### Which of the crystals of space group R3c comes closest to the target electronic permittivity

Our aim was to identify, among 12 crystals of space group R3c, a crystal with an electronic permittivity of 4.8 to within 0.2. Each candidate's electronic permittivity was calculated in turn with PBEsol in the unnamed code. For each of the candidates, the band gap is available from previous calculations, as shown below.

| candidate | band gap (eV) |
|---|---|
| ScAlO3 | 4.754 |
| GaInC3N6 | 2.029 |
| MgTiO3 | 3.474 |
| ScGaO3 | 3.905 |
| LiTaO3 | 3.796 |
| AlGaS3 | 1.606 |
| AlInS3 | 1.588 |
| Li3BiS3 | 2.493 |
| SrZrO3 | 3.742 |
| MgSiO3 | 5.421 |
| AlBiS3 | 1.322 |
| CaTiO3 | 2.849 |

The selection was guided by the trend seen earlier for crystals of space group R3c, in which a larger band gap mostly comes with a lower electronic permittivity.

We began with LiTaO3 and obtained an electronic permittivity of 5.1. The result was too high. We therefore chose a candidate with a larger band gap, ScGaO3 with 3.905 eV, and obtained 4.7. The search therefore stopped with this crystal as the one being looked for.